# Selecting from crystals that contain zirconium by minimum direct gap

Among 11 crystals that contain zirconium, we looked for a minimum direct gap of 0.910 eV, within 0.090 eV. The minimum direct gap was computed with vdW-DF-C09 in SIESTA for one candidate at a time.

For each candidate, the mean nearest-neighbour distance is known from earlier calculations, as shown in the following table.

| candidate | structure | mean nearest-neighbour distance (Å) |
|---|---|---|
| ZrHf2Se5S | P3m1 | 2.65 |
| ZrHf2Se3S3 | Cm | 2.58 |
| Zr2GeO6 | C222 | 1.84 |
| ZrHfSe4 | P2/m | 2.67 |
| ZrHf2Se6 | C2/m | 2.67 |
| ZrHfSeO3 | Pmm2 | 2.12 |
| Zr2SiGeO8 | C2/m | 1.88 |
| BaZrAl2O6 | P4/mmm | 2.01 |
| Ba2ZrTiO6 | Fm-3m | 2.18 |
| SrZr2SnO6 | P4/mmm | 2.24 |
| ZrNCl | R-3m | 2.33 |

Earlier results for crystals that contain zirconium show that those with a larger mean nearest-neighbour distance mostly have a smaller minimum direct gap. We used this to guide the choice. The first candidate is ZrHfSe4. Its minimum direct gap is 0.389 eV. The value is too low. The next candidate, ZrHf2Se5S, has a smaller mean nearest-neighbour distance of 2.65 Å and gives 0.951 eV. It is therefore the crystal we were looking for. The search took two runs.